# Matching a wanted density among crystals that contain selenium

We search 14 crystals that contain selenium for a density of 5.00 g/cm³, allowing a deviation of 0.20 g/cm³. The calculations, one candidate at a time, use r2SCAN+D3(BJ) in VASP.

For each candidate we already know the mean atomic mass, as listed below.

```
candidate      structure  mean atomic mass (u)
Bi4Te3Se3           C2/m                 145.6
Ga6Se5S               Cm                  70.4
NbInTe2Se2         P-6m2                 103.5
Al8Te4Se3S          P3m1                  62.2
TiPt2Se4S2            Cm                  90.9
Mo4Te5Se3             Pm                 104.9
W4Se3S5               Cm                  94.4
GeSeS               P3m1                  61.2
ZrSn2Se3S3            Cm                  73.5
GaAuSeS               Cm                  94.4
Bi2Se3              R-3m                 131.0
Al8Te2Se3S3           Cm                  50.3
In4Se3S               P1                  91.0
RbK3Se2Br6Cl6        R3m                  58.5
```

We can guide the search with a trend seen in earlier results for crystals that contain selenium: where the mean atomic mass is higher, the density is mostly higher as well. Our first choice is Al8Te4Se3S. Its density is 3.76 g/cm³. That falls short of the target, so we move to TiPt2Se4S2, which has a higher mean atomic mass of 90.9 u. The calculation gives 7.21 g/cm³. A straight line through the last two results puts the target at a mean atomic mass of about 72.5 u. Of the candidates left, ZrSn2Se3S3 is closest, at 73.5 u. It gives 4.93 g/cm³. The search among the crystals is complete, since this one meets the target of 5.00 g/cm³.